Wanted is the biaxial strain in the (001) plane at which the density of Co4NiSi10 (I4/m) comes to 5.077 g/cm³, give or take 0.004 g/cm³. The answer comes from calculations with PBEsol in VASP 6.6.1. Results can be obtained at -2.25, -1.5, -0.75 and 0 % only.

A first calculation at −1.5 % yields 5.132 g/cm³. So far the value is too high. It is known that stretching a crystal usually lowers its density. This points to −0.75 % as the next setting. The result is 5.103 g/cm³. By a straight line through the last two results, the target lies at about −0.08 %. The nearest setting available is 0 %. There the result is 5.075 g/cm³. This is within the tolerance of the target. The search ends with three runs in total.